For Pt5Se3S7 (P3m1), the question is which strain along [1-100] under uniaxial stress gives a transverse strain of 0.44 % within 0.08 %. It is answered with rev-vdW-DF2 calculations, run in VASP. The choice is limited to -1.6, -0.8, +0.8 and +1.6 %, since these are the only settings at which runs can be made.

The search starts at +1.6 %, with a result of -0.77 %.

It is known that a crystal that is stretched in one direction usually shrinks across it. As the value obtained so far is too low, the search moves to -0.8 %, and the result there is 0.45 %.

The target, 0.44 %, is reached within the tolerance, so the search ends.